Sought is the one among 15 crystals of three elements whose volume per atom equals 10.7 Å³ within 0.6 Å³. Each candidate is calculated in turn with PBE+D3(BJ) using the unnamed plane-wave code.

For each candidate, the table gives the known mean atomic mass.

| candidate | structure | mean atomic mass (u) |
|---|---|---|
| GaInSe2 | P3m1 | 86 |
| P2SeS2 | Cm | 41 |
| MoTeS | R3m | 85 |
| CaHBr | P4/nmm | 40 |
| ScB5N6 | P3m1 | 15 |
| InAgI4 | R-3m | 122 |
| ZrSnS4 | P2/m | 56 |
| GaAlN2 | P-4m2 | 31 |
| TiVZn6 | P4/mmm | 61 |
| Ga2TeSe | R3m | 87 |
| Pt4Se7S | Pm | 114 |
| Ge2Se3S | P3m1 | 69 |
| Pt3Se4S2 | P-3m1 | 107 |
| Mo2TeSe3 | P3m1 | 93 |
| BiSbS3 | Cm | 85 |

Among crystals of three elements, a higher mean atomic mass has mostly gone with a larger volume per atom in earlier results, and the search uses this as a guide.

For MoTeS, the first candidate, the result is 20.4 Å³.

With the value above the target, GaAlN2 is tried next for its lower mean atomic mass of 31 u. The result is 11.0 Å³.

The target of 10.7 Å³ is met within the tolerance by this crystal, and no further candidates are needed.